Using VASP with PBE, we look for the biaxial strain in the (0001) plane at which the in-plane stress of Al2S3 (R-3c) comes to 2.9 GPa, to within 0.6 GPa. At settings other than -3, -1.5, +1.5 and +3 %, no runs can be done.

A first calculation at -3 % returns -7.0 GPa. So far the result is too low. Because more stretching needs more tensile stress, the search turns to -1.5 %. The run there gives -3.3 GPa. Drawing a straight line through the last two points puts the target near +1.0 %, so +1.5 % comes next and gives 3.0 GPa. This falls within the tolerance, so the search for 2.9 GPa ends with three runs.